### Adjusting biaxial strain in the (001) plane to reach a chosen in-plane stress in Si5Ge2C3 (I-4m2)

Target: an in-plane stress of -3.4 GPa for Si5Ge2C3 (I-4m2), within 0.3 GPa. To get there, the biaxial strain in the (001) plane is changed and each run is calculated in VASP 6.6.1 with PBEsol. We can set up runs at -1.6, -0.8, +0.8 and +1.6 % and at no other setting.

The first setting tried is -0.8 %, which gives -1.6 GPa. So far the value is too high. Known from physics: more stretching needs more tensile stress. Next run uses -1.6 % and gives -3.4 GPa. That is within the tolerance of the target, so the search stops here.